Using rev-vdW-DF2 in VASP 6.6.1, we search for the pressure at which the volume per atom of BN (Fmm2) lies within 0.030 Å³ of 8.239 Å³. We are restricted to the settings 0, 1, 2, 3 and 4 GPa, and no other runs can be performed.

Starting at 2 GPa, we find 8.535 Å³.

At this stage the value is too high. It is known that pressure lowers the volume per atom, and so the setting 3 GPa should bring the value closer to the target. The run gives 8.385 Å³.

The straight line through the two latest runs meets the target at about 4.0 GPa. Taking the nearest available setting, 4 GPa, we find 8.258 Å³.

This is within the tolerance of the target, so the search ends here.